Finding the biaxial strain in the (001) plane that gives TiO2 (C2/m) the right in-plane stress

At what biaxial strain in the (001) plane does TiO2 (C2/m) arrive at an in-plane stress of 2.799 GPa, give or take 0.600 GPa? The search below answers this with Buckingham calculations in LAMMPS 22 Jul 2025. Runs are available at -1.6, -0.8, +0.8 and +1.6 % and at no other settings.

The search begins at -1.6 %, where the result is -6.665 GPa. It is known that more stretching needs more tensile stress. Since the value found so far is too low, the search shifts accordingly to -0.8 %, where the result is -3.197 GPa. A linear estimate from the last two runs points to roughly +0.58 %, so the next run uses the nearest available setting, +0.8 %, and yields 2.932 GPa. The result sits close enough to the target to count as a hit, and the search finishes after three runs.